We want to know the strain along [0001] under uniaxial stress for which the volume per atom of Ru6WMo (P-6m2) comes to 14.208 Å³ within 0.010 Å³. Calculations with PBE, carried out in VASP, will tell us. Only -2, -1, 0, +1 and +2 % are available as settings for the runs, and any answer must be chosen from among them.

A first run at 0 % gives a value of 14.275 Å³. Our current result is too high, and we know that stretching a crystal usually gives it more volume. This tells us which side of the range to search, and the next run, with −2 %, gives 14.146 Å³. Fitting a straight line through the last two runs, we expect the target at about −1.0 %, so the next run is at −1 %, the nearest possible setting. It gives 14.208 Å³. This lies within the tolerance of the target, so the search ends here.